Setting the work function of NaCd (Pmmn) through the thickness of a film with (010) faces

At which thickness of a film with (010) faces does the work function of NaCd (Pmmn) come to 2.91 eV, within 0.01 eV? I answered this with calculations using PBEsol in VASP 6.6.1. Only 5.2, 7.8, 10.5 and 13.1 Å can be used as settings.

I started at 13.1 Å, which gives 2.81 eV. The value from the first run, taken at an end of the range, was too low. The settings left to try all lie on the same side of it. Of these, 10.5 Å is next, with a result of 2.91 eV. That is close enough to the target of 2.91 eV, and no further runs were needed.